We wanted to find the biaxial strain in the (0001) plane at which the volume per atom of MgZn4S5 (R3m) came to 20.712 Å³, within 0.080 Å³, and answered this with PBEsol calculations in VASP 6.6.1. Runs could be carried out only at -3, -1.5, 0, +1.5 and +3 %, so the search was restricted to these settings.

The search started with a run at 0 %, which gave 19.861 Å³. Given a value that was too low, and given that stretching a crystal usually gives it more volume, the search moved to +1.5 %. The calculation returned 20.258 Å³. According to a straight line through the two latest points, the target lay near +3.2 %. A run at +3 %, as close to this as possible, gave 20.656 Å³. With the result inside the tolerance around the target of 20.712 Å³, the search finished after three runs.